**HfSnPb2O6 (P4/m): finding the biaxial strain in the (001) plane that gives the wanted band gap**

At what biaxial strain in the (001) plane does the band gap of HfSnPb2O6 (P4/m) come to 2.11 eV within 0.01 eV? I determined this with LDA calculations in VASP. Before these calculations I relaxed the structures with PBEsol. The available runs cover -2.25, -1.5, -0.75 and 0 % and nothing in between.

The first run, at 0 %, gives 2.27 eV. My first run used a setting at one end of the available range, and the value came out too high. That left only the settings on one side. I ran −0.75 % next, and it gave 2.23 eV. Since the last step fell short, I continue to −2.25 % and get 2.11 eV. That is close enough, so no further runs were needed.

For reference, here are all the runs from this entry, in the order they were made.

\begin{tabular}{lr}
\hline
strain (\%) & band gap (eV) \\
\hline
0 & 2.27 \\
-0.75 & 2.23 \\
-2.25 & 2.11 \\
\hline
\end{tabular}